# Crystals of space group P2_1/c: screening for a target mean nearest-neighbour distance

Which of 10 crystals of space group P2_1/c has a mean nearest-neighbour distance of 2.00 Å, within 0.03 Å? We calculate the mean nearest-neighbour distance one candidate at a time with PET-MAD-S 1.6 in UPET.

We already know the mean atomic mass of all candidates, as the following table shows.

| candidate | mean atomic mass (u) |
|---|---|
| RuP4 | 44.99 |
| ZrO2 | 41.07 |
| HfO2 | 70.16 |
| Na3LuF6 | 35.79 |
| TiSiGe | 49.53 |
| TiO2 | 26.62 |
| La2Se2O | 90.35 |
| Ca2FeMoO6 | 32.79 |
| ZrHfO4 | 55.62 |
| Sr3Ge2As4 | 78.65 |

Among crystals of space group P2_1/c, a higher mean atomic mass mostly goes with a larger mean nearest-neighbour distance, according to earlier results. The search uses this to pick candidates.

For La2Se2O, the first candidate, we get 2.65 Å.

The result is too high, so we move to a crystal with a lower mean atomic mass: ZrO2, with 41.07 u. It gives 2.09 Å.

The linear estimate through the last two points is a mean atomic mass of 33.15 u. The nearest candidate still open is Ca2FeMoO6, with 32.79 u. The result is 2.01 Å.

With this result the crystal matches 2.00 Å, and the search stops after three runs.